### Which of the crystals of space group Cm that contain phosphorus has the wanted formation energy

One of 12 crystals of space group Cm that contain phosphorus is to be found whose formation energy is -0.501 eV/atom, to within 0.010 eV/atom. WC calculations in SIESTA treat one candidate at a time.

Known beforehand is the mean atomic mass of every candidate:

| candidate | mean atomic mass (u) |
|---|---|
| Al3Ga3As2P4 | 46.99 |
| GaIn5Sb2As3P | 95.26 |
| AlGa3As3P | 61.49 |
| Al6SbAs4P | 51.19 |
| Al5Sb2As2P | 55.92 |
| GaIn5SbAs4P | 91.35 |
| Ta4Nb2AsPC4 | 88.63 |
| Ga5InAs5P | 72.42 |
| Al5InAs5P | 54.61 |
| Ga5InSb3AsP2 | 80.47 |
| GaAlP2 | 39.66 |
| AlGa7As5P3 | 61.41 |

In earlier results for crystals of space group Cm that contain phosphorus, mean atomic masses and formation energies mostly rise together. A higher mean atomic mass thus suggests a higher formation energy. First candidate: Al6SbAs4P, with -0.423 eV/atom. To lower the result, the next crystal has a lower mean atomic mass: GaAlP2, 39.66 u, giving -0.499 eV/atom. This crystal meets the target -0.501 eV/atom, and the search ends.